Using PBEsol in FLEUR, I calculate the band gap of 10 crystals that contain lutetium one by one until one comes to 2.135 eV, within 0.200 eV. The mean atomic mass of each candidate is already known and listed below.

| candidate | structure | mean atomic mass (u) |
|---|---|---|
| LuTaO4 | P-4m2 | 70.0 |
| LuYAl2O6 | P-3m1 | 41.4 |
| LaLuO3 | P-6m2 | 72.4 |
| LaLuN2 | P4/mmm | 85.5 |
| La2LuYO6 | P3m1 | 63.8 |
| RbLuTe2 | R-3m | 128.9 |
| Lu2BiP | R-3m | 147.5 |
| LaLuO3 | P3m1 | 72.4 |
| LuZn | CsCl type | 120.2 |
| LuS | rock salt | 103.5 |

Among crystals that contain lutetium, earlier results show that a higher mean atomic mass mostly comes with a smaller band gap. So I use the mean atomic mass to decide which candidate to try. For LaLuN2, the first candidate, I get a band gap of 0.000 eV. The result is below the target. I therefore choose LuYAl2O6, with a lower mean atomic mass of 41.4 u, and get 3.490 eV. From a linear estimate through the last two results, I expect the target near a mean atomic mass of 58.5 u. The closest remaining candidate is La2LuYO6, at 63.8 u. It yields 3.982 eV. This does not follow the rule of thumb: the result for La2LuYO6 is further from the target. So mean atomic mass is not everything, and the search goes on. I need a lower value, so I go to a crystal with a higher mean atomic mass. For LaLuO3 (P-6m2), with 72.4 u, I get 1.774 eV. I draw a straight line through the last two points and read off a mean atomic mass of about 71.0 u. Among those left, LuTaO4 (70.0 u) is nearest, and I get 2.020 eV. The result for LuTaO4 is 2.020 eV, which meets the target. I stop here after five runs.